This section looks at the Poisson's ratio of AlOs (CsCl type). We look for the share of Os replaced by Co where it equals 0.273, within 0.005. All runs use PET-OMAD-S in UPET. Only the following settings are possible for the runs: 0, 25, 50, 75 and 100 %.

At 25 %, the first run gives 0.284. That is too high. To find out which way to go, we make a second run at 75 %. The result is 0.239. One of the runs at 25 % and 75 % is too high and one is too low. So we choose 50 %, between them. The result is 0.261. The settings 25 % and 50 % are neighbours. The target of 0.273 lies between their results. Neither result is within the tolerance. The closest one is 25 %, with 0.284. A straight line between the two results reaches the target at about 37 %.